Setting the minimum direct gap of Sc3In2N5 (Immm) by biaxial strain in the (100) plane

Target: a minimum direct gap of 0.931 eV, within 0.030 eV, for Sc3In2N5 (Immm). Setting varied: biaxial strain in the (100) plane. Method: PBEsol in the unnamed plane-wave code. Only the settings -1.5, 0, +1.5 and +3 % can be computed.

Run one, at 0 %: 1.016 eV. The value lies above the target. With one point the direction is unknown, so a second run follows at +3 %, giving 0.732 eV. The linear estimate from the last two runs is about +0.9 %. The closest setting available is +1.5 %, which gives 0.880 eV. Between 0 % and +1.5 % the result crosses 0.931 eV, yet neither setting falls within tolerance. The nearer of the two is +1.5 %, giving 0.880 eV. Interpolating linearly between them gives about +0.9 % for the target.